Calculations with PBEsol, performed in ABINIT, are used to determine the biaxial strain in the (001) plane at which C (diamond) attains a mean nearest-neighbour distance of 1.5428 Å, within 0.0020 Å. The admissible settings for a run are limited to 0, +1.2, +2.4 and +3.6 %.

The first run, at +3.6 %, gives 1.5710 Å.

At this stage the result was too high. It is known that stretching a crystal usually moves its atoms apart. Accordingly, the search moved to +1.2 %, where the calculated value was 1.5492 Å.

A linear estimate from the last two runs places the target near +0.5 %. The closest available setting is 0 %, which gives 1.5385 Å.

No available setting met the tolerance. The target of 1.5428 Å lies between the results for the neighbouring settings 0 % and +1.2 %, but neither falls within the tolerance. The closer of the two is 0 %, with 1.5385 Å. Linear interpolation between the two results places the target at about +0.5 %.